What biaxial strain in the (0001) plane gives Ta4Nb3C7 (R-3m) a volume per atom of 10.56 Å³, within 0.04 Å³? PBEsol calculations in Quantum ESPRESSO 7.5 provide the answer. The choice is limited to -3, -1.5, 0, +1.5 and +3 %, since runs are possible only there.

Starting at 0 %, the value is 10.96 Å³.

So far the result is too high, and stretching a crystal usually gives it more volume. The search therefore continues with -3 %, giving 10.56 Å³.

The search therefore ends, since the result is within the tolerance.